### Search over thickness of a film with (11-20) faces for a target surface energy of CoPt (R-3m)

The question addressed was at what thickness of a film with (11-20) faces the surface energy of CoPt (R-3m) would be 2.08 J/m², with a tolerance of 0.01 J/m². It was answered by a series of PET-OMat-S calculations in UPET 0.3.1. Runs were possible only at the following settings: 4.1, 5.4, 6.8 and 8.1 Å.

A first calculation was carried out at 6.8 Å and gave 2.18 J/m².

This was higher than the target. A single result did not show in which direction to move, so the calculation was repeated at 4.1 Å, which gave 2.09 J/m². As this was within the tolerance, the search stopped at that point.